The workflow varies the pressure for NaYAg5Ir5 (Cmm2). It stops when the calculated lattice parameter a is within 0.006 Å of 5.278 Å. All runs use PBEsol in the unnamed code. The available settings are limited to 0, 3, 6, 9 and 12 GPa.

The search starts at 0 GPa. The result is 5.316 Å.

The value so far is too high. Since pressure usually shortens the lattice parameters, the next setting is taken from the side this points to. That setting is 3 GPa. It gives 5.279 Å.

The target of 5.278 Å is reached within the tolerance. The search stops after two runs.